Using GLLB-SC in GPAW 26.7.0, I searched for the biaxial strain in the (001) plane at which SiO2 (I-42d) has a band gap of 10.23 eV, within 0.01 eV. Structures came from an earlier relaxation with r2SCAN. As for the grid, it covers -3, -1.5, 0, +1.5 and +3 % and nothing in between, since no other settings could be run.

I began at -1.5 % and got 10.38 eV. Since the value is too high and a single point gives no direction, I tried -3 % next, which gives 10.43 eV. From a linear estimate through the last two runs, the target should be near +3.0 %. The closest available setting, +3 %, gives 10.23 eV. Close enough: the result is within tolerance, and three runs were needed in total.